The question addressed is at which strain along [0001] under uniaxial stress the minimum optical phonon frequency of LiAlO2 (R-3m) comes to 341.0 cm⁻¹, within 2.0 cm⁻¹. It is answered with rigid-ion Morse calculations in LAMMPS. The available settings are limited to -4.5, -3, -1.5 and 0 %.

A value of 317.1 cm⁻¹ results from the initial run at −1.5 %.

The value falls short of the target. Since the direction is not known from a single run, a second run is made at 0 %, giving 298.1 cm⁻¹.

A straight line through the last two runs reaches the target at about −3.4 %. The nearest available setting, −3 %, gives 331.6 cm⁻¹.

A straight-line estimate through the last two points gives about −3.8 %. The nearest available setting is −4.5 %, and it yields 341.7 cm⁻¹.

The tolerance is met, and the search is concluded after four runs.

All runs are reported below in the sequence in which they were performed.

| strain (%) | min. optical phonon at Γ (cm⁻¹) |
|---|---|
| −1.5 | 317.1 |
| 0 | 298.1 |
| −3 | 331.6 |
| −4.5 | 341.7 |